We have 11 crystals of space group Fm-3m and want one whose density is 2.61 g/cm³, plus or minus 0.40 g/cm³. One candidate at a time, we calculate it with PET-OMat-S in UPET. The table gives the mean atomic mass for each candidate, which we have already.

| candidate | mean atomic mass (u) |
|---|---|
| Mo3Te | 103.9 |
| Zn2Ni6C | 55.0 |
| Hf2Ga6C | 87.5 |
| K2AuSbCl6 | 61.0 |
| Cs2NaYCl6 | 59.0 |
| VW3 | 150.6 |
| CoWPb2O6 | 75.3 |
| TaMo3 | 117.2 |
| Ca6SiGeN2 | 36.9 |
| K2TaNbO6 | 44.8 |
| Li6VBr8 | 48.8 |

The choice is guided by earlier results for crystals of space group Fm-3m, in which a higher mean atomic mass mostly came with a higher density. For the first run we take K2AuSbCl6 and get 3.32 g/cm³. The value is above the target, so we move to Cs2NaYCl6, with its lower mean atomic mass of 59.0 u. It gives 3.03 g/cm³. Since that's too high, we look for a lower mean atomic mass. For Zn2Ni6C the mean atomic mass is 55.0 u, and the result is 8.46 g/cm³. The rule of thumb doesn't hold for Zn2Ni6C: the result got further from the target, so other things matter besides the mean atomic mass. We're over the target, so the next candidate should have a lower mean atomic mass. Ca6SiGeN2 has 36.9 u, and it comes out at 2.75 g/cm³. Since the result is within the tolerance of the target value, this is the crystal we wanted.